For AlB6N7 (Fmm2), I searched for the pressure that gives a minimum direct gap of 3.39 eV within 0.01 eV, using PBE+D3(BJ) in VASP. Only 0, 1, 2 and 4 GPa can be run, and nothing in between.

First run, at 0 GPa: 3.68 eV. Too high at the extreme setting means the remaining settings are all on one side. The next run uses 1 GPa and returns 3.58 eV. Fitting a line through the last two results puts the target near 2.9 GPa. I ran the nearest setting, 2 GPa: 3.51 eV. From a linear estimate the target lies at about 3.7 GPa, so next is 4 GPa, the closest available. It gives 3.39 eV. This meets the target within the tolerance. Total: four runs.